### The strain along [100] under uniaxial stress required for a chosen density in W3Mo (P2/m)

Our task is to locate the strain along [100] under uniaxial stress that brings the density of W3Mo (P2/m) to 17.174 g/cm³, within 0.010 g/cm³, by means of PBEsol calculations in GPAW. The admissible settings for a run are -1.5, -0.75, 0, +0.75 and +1.5 %. No other values can be treated.

At 0 %, the initial run gives 17.227 g/cm³. We know from physics that stretching a crystal usually lowers its density. With the present value too high, the appropriate next setting is +0.75 %, and the calculation there gives 17.174 g/cm³. The result therefore meets the target within the tolerance. In total, two runs were needed.